I had 12 crystals that contain tin and wanted one with a minimum direct gap of 2.6 eV, give or take 0.1 eV. Using r2SCAN in VASP 6.6.1, I calculated the minimum direct gap for one candidate after another.

Here is the formation energy of each candidate, as found in earlier calculations.

| candidate | structure | formation energy (eV/atom) |
|---|---|---|
| Si2Ge3Sn | Pmn2_1 | 0.05 |
| Ba3ZrSn2O9 | Cmmm | −2.90 |
| Ge3Sn3N8 | C2 | 0.05 |
| SiSn | P-3m1 | 0.14 |
| Si4GeSn3 | P-43m | 0.14 |
| Mg2GeSn2O8 | C2/m | −2.14 |
| ZrHfSn2O8 | P422 | −2.78 |
| GeSnO4 | P-42_1m | −1.84 |
| Sc2ZnSnN4 | Pm | −0.99 |
| Zr3SnPb2O9 | P-3m1 | −2.65 |
| Hf3SnO8 | P2/m | −3.39 |
| ZnSnSb2 | I-42d | −0.11 |

For crystals that contain tin, earlier results show a clear tendency: a higher formation energy mostly comes with a smaller minimum direct gap. I let this guide the choice. The first candidate is ZnSnSb2, and its minimum direct gap comes out as 0.2 eV. The value is too low, so the next candidate has a lower formation energy: Zr3SnPb2O9, at −2.65 eV/atom, giving 2.6 eV. With this, the search is over: this crystal is the one I was after.